**Which strain along [0001] under uniaxial stress brings PbTiO3 (R3m) to the target transverse strain?**

The aim is to find the strain along [0001] under uniaxial stress at which PbTiO3 (R3m) reaches a transverse strain of -0.277 %, to within 0.030 %. We use PBEsol calculations, run in Quantum ESPRESSO. The workflow supports runs at -2, -1, +1 and +2 % and at no other settings.

To begin with, we calculate at -1 % and get 0.185 %. So far the result is too high. We know that a crystal that is stretched in one direction usually shrinks across it, and that points the search toward +1 %. The run with +1 % gave -0.160 %.

Following a straight line through the last two runs, the target falls at about +1.7 %. So the next run is at +2 %, the nearest available setting, giving -0.283 %. This is close enough to the target of -0.277 %, and the search ends after three runs.